Selecting from films that contain selenium by ionisation energy

Question: which of 12 films that contain selenium has an ionisation energy of 5.6 eV, within 0.1 eV? The ionisation energy is calculated one candidate at a time with HSE06@PBE in GPAW 26.7.0. All geometries come from a prior relaxation with LDA. Each candidate's band gap is already known from earlier calculations, as listed below.

\begin{tabular}{lrrr}
\hline
candidate & crystal structure & film & band gap (eV) \\
\hline
ZnCdSe2(11-20) & P3m1 & 8.1 Å & 2.8 \\
Zn4SeS3(11-20) & P3m1 & 9.5 Å & 3.6 \\
YAgSe2(11-20) & P3m1 & 8.3 Å & 2.7 \\
LiBSe2(11-20) & P3m1 & 5.3 Å & 2.1 \\
MgSnSeS(11-20) & R3m & 3.9 Å & 3.0 \\
Pb2TeSe(11-20) & R-3m & 8.8 Å & 1.3 \\
ZnCd2SeS2(010) & Cm & 8.0 Å & 2.8 \\
Pb3TeSeS(11-20) & P3m1 & 8.6 Å & 1.5 \\
Zn2SeS(11-20) & P3m1 & 5.8 Å & 3.5 \\
K2Se(111) & antifluorite & 12.9 Å & 2.9 \\
ZnHg2Te2Se(010) & – & 13 Å, Se at the surface & 1.1 \\
Zn3SeS2(100) & Imm2 & 3.8 Å & 3.9 \\
\hline
\end{tabular}

The choice of candidates follows a trend seen earlier for films that contain selenium. Those with a larger band gap mostly have a higher ionisation energy.

Starting with Zn4SeS3(11-20): 6.6 eV. Too high. YAgSe2(11-20), whose band gap is 2.7 eV, is smaller in band gap and gives 5.8 eV. To bring the value down, LiBSe2(11-20) is chosen for its smaller band gap (2.1 eV). Result: 5.7 eV. This crystal is the one that was looked for, and the search ends.